Na3InSe2 (Pmmm): lattice parameter c as a function of pressure

The question is at which pressure the lattice parameter c of Na3InSe2 (Pmmm) reaches 8.37 Å, within 0.01 Å. Calculations with PET-OMAD-S in UPET 0.3.1 answer it. The permitted settings are 0, 0.5, 1 and 2 GPa. Runs at other settings are not possible.

The first run, at 1 GPa, gives 8.22 Å. It is known that pressure usually shortens the lattice parameters. The value reached so far is too low. The next run therefore uses 0.5 GPa. Its result is 8.29 Å.

By a linear estimate, the target lies near -0.07 GPa. The next run uses 0 GPa, which is nearest. It gives 8.37 Å. The result matches the target of 8.37 Å within the tolerance. The search stops after three runs.